The question is which of 8 crystals of space group P2_1 that contain oxygen has a volume per atom of 15.3 Å³, within 0.1 Å³. The volume per atom is calculated for one candidate at a time with SevenNet-0+D3(BJ) in SevenNet 0.13.0.

For all candidates the mean atomic mass is known in advance, as shown in the following table.

| candidate | mean atomic mass (u) |
|---|---|
| SiGeO4 | 27 |
| ZrHfO4 | 56 |
| LuNbO4 | 55 |
| YTaO4 | 56 |
| ScTaO4 | 48 |
| YNbO4 | 41 |
| LuTaO4 | 70 |
| SiGeN2O | 29 |

Since earlier results for crystals of space group P2_1 that contain oxygen show that a higher mean atomic mass mostly comes with a smaller volume per atom, that relation is used to decide which candidate to try.

The search begins with ZrHfO4, for which the volume per atom is 11.6 Å³. As the result lies below the target, the search continues with SiGeO4, where the mean atomic mass is lower at 27 u, and obtains 15.2 Å³. This is the one we were after, which ends the search after two runs.